# Finding the share of Ta replaced by Cr at which Ta2O5 (Pmmn) reaches a set lattice parameter b

Sought is the share of Ta replaced by Cr that brings the lattice parameter b of Ta2O5 (Pmmn) to 12.91 Å, to within 0.02 Å, as calculated with r2SCAN in the unnamed code. The setting must be one of 0, 6.25, 12.5 and 25 %, as no other runs are possible.

Run one is made at 12.5 % and gives 12.77 Å. The result lies below the target. To find the direction, a second run is made at 25 %: 12.56 Å.

From the last two runs, a linear estimate gives about 4.2 %. Of the settings available, 6.25 % is nearest: 12.90 Å. This is within the tolerance, so the search ends here.